The target is a volume per atom of 21.40 Å³ for MgZnSeS (P3m1), with a tolerance of 0.09 Å³. The setting varied is the pressure. Each run uses PET-MAD-S 1.6+D3(BJ) in UPET 0.3.1. Calculations are available only at 0, 1.5, 3 and 6 GPa.

The starting point is 0 GPa. There the value is 22.40 Å³. A result that is too high calls for a change of setting. The change is chosen because pressure lowers the volume per atom. 3 GPa is taken next. It yields 21.39 Å³. The tolerance is met. The search took two runs in total.